The question is at which biaxial strain in the (001) plane the mean nearest-neighbour distance of TaNbRh6 (P4/mmm) reaches 2.63 Å, within 0.01 Å. Calculations with PET-OMAD-S in UPET answer it. Calculations are available only at -4.5, -3, -1.5 and 0 %, so the answer must be chosen from these settings.

The search begins at 0 % with a value of 2.72 Å. Because stretching a crystal usually moves its atoms apart, a value that is too high calls for a move to -3 %. That setting gives 2.63 Å. This meets the target of 2.63 Å within the tolerance, and no further runs are needed.